At what thickness of a film with (110) faces is the density of states near the Fermi level of Al2CoRu (P4/mmm) equal to 0.82 states/eV per atom, within 0.02 states/eV per atom? PBE calculations in CP2K 2026.2 give the answer. All geometries come from an earlier relaxation with PBEsol. Calculations can be done at 4.1, 6.2, 8.2 and 10.3 Å and at no other setting.

The first run, at 4.1 Å, gives 1.48 states/eV per atom. Starting at the extreme setting left a value that is too high. Every remaining setting lies on one side. The next run uses 8.2 Å and gives 0.87 states/eV per atom. The last step went the right way but not far enough. At 10.3 Å, further on, the result is 0.81 states/eV per atom. This is within the tolerance of the target, so the search ends.